## Adjusting the volume per atom of Ta (bcc) by isotropic strain

At which isotropic strain does Ta (bcc) have a volume per atom of 18.68 Å³, within 0.06 Å³? Calculations with LDA in the unnamed code provide the answer. Runs exist for -3, -2.5, -2, -1.5, -1, -0.5, 0, +0.5, +1, +1.5, +2, +2.5 and +3 % and for no other settings, so the question has to be answered on this grid.

Our first run is at 0 %. It gives 17.23 Å³. As a stretched lattice has more volume per atom, and the present value is too low, the search moves towards +2 %. With this setting we obtain 18.28 Å³. We continue in the same direction to +3 %, since the last step did not go far enough, and obtain 18.83 Å³. A linear estimate based on the last two runs places the target at roughly +2.73 %. At +2.5 %, the closest setting we can use, the result is 18.55 Å³. No setting meets the tolerance. The target of 18.68 Å³ falls between the results for the neighbouring settings +2.5 % and +3 %, and there is no setting between these two to try. Of the two, +2.5 % comes closer, giving 18.55 Å³. Interpolating linearly, we would expect the target near +2.73 %.